Search among crystals of space group P3m1 for a target Fermi velocity

A crystal with a Fermi velocity of 5.25 ×10⁵ m/s, to within 0.10 ×10⁵ m/s, is to be found among 12 crystals of space group P3m1. Each candidate is calculated in turn with LDA (VWN) in FLEUR. All calculations were performed on structures previously relaxed with PBE+D3(BJ). Known values of the mean atomic mass for the candidates are given in the following table.

| candidate | mean atomic mass (u) |
|---|---|
| HfTeS | 112.7 |
| CdHgAsCl | 105.8 |
| AuSbPF | 92.2 |
| ZrTeSe | 99.3 |
| VAsCl | 53.8 |
| AuBiPF | 114.0 |
| NbAsBr | 82.6 |
| NbBiBr | 127.3 |
| NbSbBr | 98.2 |
| SnTeSe | 108.4 |
| Be2BiBr | 76.7 |
| PdTeSe | 104.3 |

Earlier results for crystals of space group P3m1 show that those with a higher mean atomic mass mostly have a higher Fermi velocity. This was used to guide the choice of candidates. The first candidate is AuSbPF, and its Fermi velocity comes out as 5.06 ×10⁵ m/s. The last value lies below the target. Moving to a higher mean atomic mass, ZrTeSe (99.3 u) is calculated, and 4.30 ×10⁵ m/s is obtained. Against expectation, ZrTeSe gives a value further from the target. The mean atomic mass thus does not account for everything, and further candidates are calculated. With the result too low, AuBiPF is taken next, as its mean atomic mass of 114.0 u is higher. It gives 5.26 ×10⁵ m/s. The target of 5.25 ×10⁵ m/s is matched within the tolerance by this crystal, and the search was closed after three runs.